For In4Se3S (P3m1), we search for the biaxial strain in the (0001) plane that brings the strain normal to the plane to -0.8 %, within 0.2 %. Each run uses PBE+D3(BJ) in GPAW. The available runs use -2, -1, +1 and +2 %, and nothing lies in between.

At +2 %, the first calculation yields -1.7 %.

At this point the value is too low. The next run uses +1 %, because a crystal that is stretched in a plane usually gets thinner across it, and it gives -0.8 %.

This meets the target: at +1 %, the value is -0.8 %. In total, the search needs two runs.